Goal of this workflow: among 17 crystals that contain bromine, find one whose elastic constant C12 is within 2 GPa of 82 GPa. The candidates are calculated one at a time in SevenNet at the SevenNet-l3i5 level.

For reference, the candidates and their formation energies from earlier calculations are:

```
candidate           structure  formation energy (eV/atom)
CsKSn2Br6              P4/mmm                     -1.2821
Cs2HgPBr6              P4/mmm                     -0.9755
CoHgAsBr                 P3m1                     -0.0394
KTlBr2                  P-3m1                     -1.3965
Fe2AsBr                 P-6m2                      0.0146
Cs2CuPBr6              P4/mmm                     -0.9489
Cs3HoBr6                Fm-3m                     -1.9395
MoTeBr                  F-43m                     -0.4059
KAgBr2                  P-3m1                     -1.0883
Li5Br4Cl               I4/mmm                     -1.6562
KPbBr3       cubic perovskite                     -1.2930
Cs4NbTlBr12              R-3m                     -1.3444
HfTiBr6                 Fm-3m                     -1.2566
RbAgBr2                 P-3m1                     -1.0726
K5Br4Cl                I4/mmm                     -1.8805
Cu2H3BrO3                R-3m                     -0.7196
ZnHgAsBr                 P3m1                     -0.2800
```

In earlier results for crystals that contain bromine, the elastic constant C12 was mostly higher where the formation energy was higher. We use that to pick the next candidate. Our first calculation is for Cs2CuPBr6, with a result of 16 GPa. We need to go up, so we try Fe2AsBr, whose formation energy of 0.0146 eV/atom is higher. The calculation gives 83 GPa. That matches 82 GPa within the tolerance, so this crystal is the one, found after two runs.